Screening crystals that contain aluminium for a target volume per atom

Our goal is a crystal with a volume per atom of 10.0 Å³, within 0.8 Å³, among 10 crystals that contain aluminium. With PBEsol in the unnamed code, we calculate one candidate at a time until we find one. Below you find the mean atomic mass of each candidate, taken as known before the search starts.

| candidate | structure | mean atomic mass (u) |
|---|---|---|
| HfAlCN | R3m | 58 |
| AlGaIn3Sb5 | Cm | 105 |
| Nb3Al2W3 | R32 | 111 |
| AlB5N6 | P3m1 | 14 |
| ScAlO3 | R3c | 24 |
| Al2GaInSb4 | P-4m2 | 91 |
| AlRh | NiAs type | 65 |
| Al2InP3 | P3m1 | 44 |
| LiAlS2 | I-42d | 25 |
| AlAgS2 | P6_3/mmc | 50 |

For crystals that contain aluminium, earlier results suggest that a higher mean atomic mass mostly goes with a larger volume per atom. This trend helps us decide which candidate to try next. The first candidate is Nb3Al2W3, and the calculation gives 16.0 Å³. Too high. A crystal with a lower mean atomic mass should bring us closer, so we try AlGaIn3Sb5 with 105 u, which gives 32.2 Å³. Against our expectation, the result for AlGaIn3Sb5 moved away from the target, a reminder that the mean atomic mass is only a rough guide. The search continues. Because the value is above the target, we look for a lower mean atomic mass and take ScAlO3 (24 u). Its result is 9.7 Å³. This matches the target of 10.0 Å³, so the search stops after three runs.